## Locating the biaxial strain in the (0001) plane that yields a desired band gap for ScGe2SbTe5 (P3m1)

For ScGe2SbTe5 (P3m1), we vary the biaxial strain in the (0001) plane until the band gap matches 0.19 eV to within 0.01 eV, calculated with LDA in GPAW. Before the calculations, each crystal structure was relaxed with rev-vdW-DF2. No setting other than -3, -2, -1 and 0 % can be sampled.

At 0 %, the initial calculation yields 0.42 eV. The opening run at the edge of the range produced a value that is too high. With one side excluded, the search continues at −2 %, which yields 0.31 eV. Right direction, insufficient step: we continue to −3 % and obtain 0.19 eV. The search is complete after three runs, since this value matches the target within the tolerance.